### Matching a wanted substitution energy within aluminium-doped crystals

Among 13 aluminium-doped crystals, we look for one with a substitution energy of -0.72 eV, within 0.10 eV. Each candidate is calculated in turn with SevenNet-l3i5 in SevenNet.

The candidates and their changes in volume per atom, as found in earlier calculations, are these:

| candidate | crystal structure | defect | change in volume (%) |
|---|---|---|---|
| Ge3Sn3N8 | R-3m | Al-doped, cell of 28 atoms | -3.6 |
| Si4Ge5Sn | I-4 | Al-doped, cell of 30 atoms | 0.9 |
| GaN | Cmc2_1 | Al-doped, +1.2% biaxial strain in the (11-20) plane, cell of 32 atoms | -0.3 |
| GeSn2C | Cm | Al-doped, cell of 36 atoms | -1.7 |
| Cd2HgS3 | Imm2 | Al-doped, −0.75% biaxial strain in the (001) plane, cell of 30 atoms | -1.5 |
| HfNi2Si2 | I4/mmm | Al-doped, cell of 25 atoms | 1.4 |
| FeCoNi | I4mm | Al-doped, cell of 27 atoms | 0.2 |
| V3Co | Pm-3n | Al-doped, cell of 32 atoms | 1.1 |
| MgZnO2 | P3m1 | Al-doped, −1.5% biaxial strain in the (0001) plane, cell of 36 atoms | -0.4 |
| PbTe | rock salt | Al-doped, cell of 32 atoms | -1.5 |
| CdCN2 | R-3m | Al-doped, cell of 32 atoms | -4.1 |
| Y2C3N6 | C2/m | Al-doped, cell of 33 atoms | 0.9 |
| MgZnSe2 | R-3m | Al-doped, cell of 28 atoms | -0.3 |

For aluminium-doped crystals, previous calculations show a trend: the change in volume per atom and the substitution energy mostly rise together. A larger change in volume per atom therefore suggests a higher substitution energy.

The first candidate is Al-doped Y2C3N6, with a substitution energy of 1.52 eV.

To lower the result, we choose Al-doped GeSn2C, whose change in volume per atom of -1.7 % is smaller. The calculation gives -0.71 eV.

This result lies within the tolerance, which identifies the crystal being searched for.